**Among crystals of space group Fd-3m that contain oxygen, a crystal with the wanted mean nearest-neighbour distance**

Out of 12 crystals of space group Fd-3m that contain oxygen, we want the one with a mean nearest-neighbour distance of 1.999 Å within 0.008 Å. The mean nearest-neighbour distance comes from MACE-MPA-0 calculations in MACE 0.3.16, done candidate by candidate.

Below is the mean atomic mass of each candidate, known before the search starts.

```
candidate  mean atomic mass (u)
In2CO                     64.41
TiO2                      26.62
LiGaO2                    27.17
Lu2Si2O7                  47.10
CsOs2O6                   67.71
CsRe2O6                   66.81
Ni3O4                     34.30
Zn3O4                     37.16
Nb2Hg2O7                  63.54
Sc2Ti2O7                  27.06
Nb2Cd2O7                  47.51
Cd2Re2O7                  64.48
```

Earlier results for crystals of space group Fd-3m that contain oxygen show that those with a higher mean atomic mass mostly have a larger mean nearest-neighbour distance. We use this to guide the choice among the candidates.

Our first calculation is for Cd2Re2O7: 2.031 Å.

Too high. The next candidate is In2CO, with a lower mean atomic mass of 64.41 u, and it gives 2.378 Å.

The result for In2CO moved away from the target, against the rule of thumb, so the mean atomic mass is not all that counts. We carry on with the search. To bring the value down we choose a lower mean atomic mass: TiO2 has 26.62 u and gives 1.823 Å.

A straight line through the last two results puts the target at a mean atomic mass of about 38.60 u. Of the candidates left, Zn3O4 comes nearest (37.16 u), and it gives 1.997 Å.

The result lies within the tolerance, so this crystal is the one we wanted.